# Biaxial strain in the (100) plane as a means of setting the maximum atomic spin moment of MnCo4Ni3 (P-4m2)

For MnCo4Ni3 (P-4m2), the question is which biaxial strain in the (100) plane brings the maximum atomic spin moment to 3.11 μB, within 0.01 μB. This is answered by calculations with PBEsol in VASP. Runs are limited to -3, -1.5, 0, +1.5 and +3 %, and no intermediate settings are available.

We begin at -3 %, which gives 2.86 μB. At the extreme setting used first, the value was too low. Settings on one side are therefore the only ones left, and -1.5 % was tried next. It gave 2.95 μB. A straight line through the last two runs reaches the target at about +1.2 %. The nearest available setting is +1.5 %, which gives 3.07 μB. A linear estimate from the last two results places the target near +2.5 %. We therefore run at +3 %, the closest available setting, and obtain 3.11 μB. The target value is thus reached within the tolerance, and the search ends at this point.